The question was at which biaxial strain in the (111) plane the static permittivity of CaO (rock salt) would reach 15.2, within 0.1. Calculations with N12 in VASP were used to answer it. Calculations could be performed at -1.6, -0.8, 0, +0.8 and +1.6 %, and at these settings alone.

The value obtained in the first run, at 0 %, was 16.3. As the result lay above the target and the direction was not yet known, a second run was made at -0.8 %. This gave 15.7. A linear estimate from the last two runs placed the target near -1.47 %. The run was made at the nearest available setting, -1.6 %, and gave 15.2. Since the value was within the tolerance, the search concluded, having required three runs in all.